Selecting from crystals that contain magnesium by mean nearest-neighbour distance

We search among 11 crystals that contain magnesium for one with a mean nearest-neighbour distance of 2.31 Å within 0.05 Å, computing one candidate at a time with r2SCAN in the unnamed code.

Each candidate comes with a known mean atomic mass, as listed here:

```json
[
  {"candidate": "La2MgZn", "structure": "P4/mmm", "mean atomic mass (u)": 91.9},
  {"candidate": "MgTeH2O5", "structure": "C2/c", "mean atomic mass (u)": 26.0},
  {"candidate": "MgCu2SiSe3S", "structure": "Cm", "mean atomic mass (u)": 56.1},
  {"candidate": "Na4Mg2CS2", "structure": "P4/mmm", "mean atomic mass (u)": 24.1},
  {"candidate": "Mg2ZrTiO6", "structure": "P4/mmm", "mean atomic mass (u)": 28.4},
  {"candidate": "Mg2Zn5Te6S", "structure": "R3m", "mean atomic mass (u)": 83.8},
  {"candidate": "MgZnSe2", "structure": "R3m", "mean atomic mass (u)": 61.9},
  {"candidate": "MgPt2W", "structure": "P4/mmm", "mean atomic mass (u)": 149.6},
  {"candidate": "MgAu", "structure": "P4/nmm", "mean atomic mass (u)": 110.6},
  {"candidate": "Mg2ZnCdO4", "structure": "P3m1", "mean atomic mass (u)": 36.3},
  {"candidate": "CsMgBi", "structure": "P4/nmm", "mean atomic mass (u)": 122.1}
]
```

Earlier results indicate that, among crystals that contain magnesium, the mean nearest-neighbour distance is mostly larger when the mean atomic mass is higher. We let this guide the search.

1. We begin with Mg2ZrTiO6 and find 2.07 Å.
2. The result lies below the target. We move to a higher mean atomic mass and choose MgCu2SiSe3S (56.1 u), which yields 2.28 Å.

With its value inside the tolerance around the target of 2.31 Å, this crystal completes the search after two runs.